Calculations with MEAM in LAMMPS are used to find the biaxial strain in the (001) plane at which CoNi7 (Fm-3m) has a mean nearest-neighbour distance of 2.456 Å. A deviation of up to 0.002 Å is accepted. The available settings are -1.5, -1, -0.5 and 0 %, and no others can be run.

At -1 %, the first value is 2.468 Å.

The current result is too high, and stretching a crystal usually moves its atoms apart. The search therefore continues with -1.5 %, which gives 2.455 Å.

That lies within the tolerance around the target of 2.456 Å. The search stops here.

Between the runs, the value would be exactly 2.456 Å at about -1.462 %, by interpolation.